For AlIn2AsP2 (P3m1), we look for the biaxial strain in the (0001) plane that brings the strain normal to the plane to -1.5 %, within 0.3 %. Each setting is calculated with GFN1-xTB, using tblite. Possible runs are restricted to the settings -3, -1.5, +1.5 and +3 %.

Run 1 is at -1.5 %. It gives 1.3 %.

The value so far is too high. Since a crystal that is stretched in a plane usually gets thinner across it, the next setting should lie on the side that corrects this, so the next run uses +1.5 %. It gives -1.5 %.

This meets the target: at +1.5 % the value is -1.5 %. The search took two runs.